At which biaxial strain in the (010) plane does the mean nearest-neighbour distance of Al2Ga2SbAs3 (Cm) reach 2.4708 Å, within 0.0010 Å? This is answered here by calculations with GFN1-xTB in tblite. Calculations are available only at the following settings: 0, +0.75, +1.5 and +2.25 %.

At 0 %, the starting point, the result is 2.4615 Å. Because stretching a crystal usually moves its atoms apart, a result that is too low tells us which side to search on. The next run uses +0.75 % and gives 2.4710 Å. The value is within the tolerance, which completes the search after two runs.